Among 9 crystals that contain cadmium, we look for one whose Fermi velocity comes to 6.57 ×10⁵ m/s within 0.20 ×10⁵ m/s, calculating the Fermi velocity with LDA (VWN) in FLEUR MaX-R8.1 for one candidate after another. All structures had first been relaxed with r2SCAN, and the present calculations were carried out on these relaxed structures.

Each candidate's mean atomic mass is known beforehand, as the following table shows.

| candidate | structure | mean atomic mass (u) |
|---|---|---|
| CdCo2Ge | Heusler | 76 |
| CdHgS2 | P4/mmm | 94 |
| Cd2SeS | R-3m | 84 |
| CdCoO2 | P4/mmm | 51 |
| CdTe | rock salt | 120 |
| SrCd | CsCl type | 100 |
| HgCdSe2 | P4/mmm | 118 |
| Cd2NF | P-3m1 | 64 |
| HgCdTe2 | P4/mmm | 142 |

In earlier results for crystals that contain cadmium, the mean atomic mass and the Fermi velocity have mostly risen together, so that a higher mean atomic mass points to a higher Fermi velocity. This serves as a guide for the search.

1. For the first candidate, SrCd, the Fermi velocity is found to be 5.65 ×10⁵ m/s.
2. To raise the result, a crystal with a higher mean atomic mass is chosen, namely HgCdSe2 at 118 u, and it yields 5.90 ×10⁵ m/s.
3. Since the result falls short of the target, we turn to a higher mean atomic mass and take CdTe, with 120 u, which gives 5.62 ×10⁵ m/s.
4. Contrary to the rule of thumb, CdTe takes the result further from the target, which shows that the mean atomic mass is not the only factor at work. We continue the search all the same. Being too low, this points towards a higher mean atomic mass. The candidate HgCdTe2, with a mean atomic mass of 142 u, gives 6.55 ×10⁵ m/s.

The value lies within the tolerance, so this is the crystal the search was meant to find.